## Setting the volume per atom of ZrTi3Si4 (Pm) by varying the biaxial strain in the (100) plane

At which biaxial strain in the (100) plane does the volume per atom of ZrTi3Si4 (Pm) reach 15.706 Å³, within 0.030 Å³? Runs with PET-OMAD-S in UPET answer this. Only the settings 0, +1, +2 and +3 % are available for calculation, and no values in between can be run.

A first run at 0 % yields 15.262 Å³. It is known that stretching a crystal usually gives it more volume. Because the current value is too low, the next run used +1 % and obtained 15.482 Å³. A straight line through the last two runs reaches the target at about +2.0 %. The nearest available setting, +2 %, gives 15.702 Å³. Since the result is within the tolerance, the search ends.